Solution: a crystal among crystals that contain tantalum with a set formation energy

Which of 8 crystals that contain tantalum has a formation energy of 0.4122 eV/atom, within 0.1000 eV/atom? The formation energy is calculated with PBE in CP2K 2026.2, one candidate at a time.

The table below lists the volume per atom of every candidate, taken from earlier calculations.

```
candidate        volume per atom (Å³)
YTaO4 (P2_1/c)                   13.2
TaSi2Ge3 (P3m1)                  23.0
Li2TaPO6 (P4/m)                   9.6
ZrTa3C4 (R-3m)                   11.6
NaTaO3 (P4/mbm)                  12.0
TiTaMo (Imma)                    17.0
TiTaW (P3m1)                     17.5
Ta3S4 (C2/m)                     17.4
```

Among crystals that contain tantalum, a larger volume per atom mostly goes with a higher formation energy, according to earlier results. We use this to choose the next candidate.

Our first choice is YTaO4, and its formation energy is -3.2748 eV/atom.

Too low. A larger volume per atom should help, so the next candidate is TaSi2Ge3, with a volume per atom of 23.0 Å³. It gives 0.4352 eV/atom.

Since this result lies within the tolerance, this crystal is the one sought.